Among 11 films with (100) faces, a crystal is sought with an ionisation energy of 6.9 eV, within a tolerance of 0.1 eV. The ionisation energy of each candidate is calculated in turn with LDA, using GPAW. Prior to these calculations, all structures were relaxed with PBEsol.

The band gap of each candidate is known from earlier calculations and is listed below.

```
candidate,crystal structure,film,band gap (eV)
AlGaO3(100),C2/m,17.7 Å,3.1
AlGa2P3(100),Imm2,5.8 Å,0.4
Zr3Hf2O10(100),–,"9 Å, Hf at the surface",3.2
CuAgS(100),Cmcm,3.9 Å,2.4
LiBiTeSe(100),Pmn2_1,6.7 Å,0.6
LiSbBr2F2(100),Pmn2_1,7.8 Å,3.0
In3SbP2(100),I-4m2,4.3 Å,0.9
Pb3Te2S(100),I4/mmm,4.5 Å,1.1
Al2BSbAs2(100),Imm2,3.9 Å,1.6
GaNO4(100),I-4,9.1 Å,3.1
Zr2Hf3O10(100),–,"9 Å, Zr at the surface",2.9
```

For films with (100) faces, earlier results suggest that a larger band gap usually accompanies a higher ionisation energy, and the candidates are chosen with this in mind.

The search begins with In3SbP2(100), whose ionisation energy is calculated to be 4.9 eV.

The result lies below the target. A candidate with a larger band gap is therefore selected, namely LiSbBr2F2(100), at 3.0 eV, and its calculation yields 6.9 eV.

After two runs, LiSbBr2F2(100) is found to meet the target, with 6.9 eV.